Among 13 crystals that contain cadmium, I looked for one with a minimum direct gap of 1.208 eV within 0.100 eV, calculating the minimum direct gap with LDA in FLEUR for one candidate at a time. For the geometries, I used structures relaxed beforehand with a different method, r2SCAN.

I list below the mean atomic mass of each candidate, which is known in advance.

```
candidate                  mean atomic mass (u)
CdSnO3 (R32)                               55.8
CsCd4P3 (P4/mmm)                           84.4
CdSe (zinc blende)                         95.7
Mg4ZnCdO6 (P-3m1)                          30.9
CdS (P6_3mc)                               72.2
Cd2HgF6 (P-3m1)                            59.9
MgCdSiGeO6 (R3)                            33.3
ZnCdGe2O6 (R3)                             41.9
Zn2CdSeS2 (P3m1)                           64.4
MgCdO2 (Pmmn)                              42.2
CsCdF3 (cubic perovskite)                  60.5
Cd3TeSeS (Imm2)                            96.0
CdSiP2 (I-42d)                             50.6
```

I chose candidates using a trend seen in earlier results for crystals that contain cadmium: those with a higher mean atomic mass mostly have a smaller minimum direct gap.

I began with CdS and found a minimum direct gap of 0.839 eV. The result lies below the target, which calls for a lower mean atomic mass. I took Zn2CdSeS2, at 64.4 u, and its calculation gave 0.959 eV. A straight line through the last two results puts the target at a mean atomic mass of about 48.2 u. Of the remaining candidates, CdSiP2 comes closest, at 50.6 u, and it gave 1.242 eV. With this result inside the tolerance, I identified this crystal as the one sought.